Among 16 crystals that contain aluminium, one with a mean nearest-neighbour distance of 2.018 Å is sought. The tolerance is 0.020 Å. Candidates are calculated one after another with LDA in VASP 6.6.1.

The table below lists the known mean atomic mass of each candidate.

```
candidate,structure,mean atomic mass (u)
AlIn3As4,Amm2,84
Al2In8Sb3AsP6,Pm,80
Sc3AlInN5,R3m,35
GaAlP2,P3m1,40
Hf6AlSiC4,P-6m2,98
ZrTaAlC,P6_3mc,78
AlGaIn2S6,P-6m2,52
Al2InAsN2,I-4m2,45
YScAl2N4,I-4m2,30
La2AlBiO6,P4/mmm,61
AlInBSb3,Imm2,86
AlNiWMo,F-43m,91
YSc2AlGaIn3N8,Cm,46
Y3AlO6,R-3,39
Al7Pd3,Im-3m,51
Sc2AlAs3,P-6m2,57
```

Among crystals that contain aluminium, a higher mean atomic mass mostly goes with a larger mean nearest-neighbour distance. The search uses this to pick candidates.

1. The search starts with GaAlP2. The result is 2.344 Å.
2. Too high a value calls for a lower mean atomic mass. The next candidate is YScAl2N4, at 30 u. The result is 2.024 Å.

This is within the tolerance. This crystal is the one sought.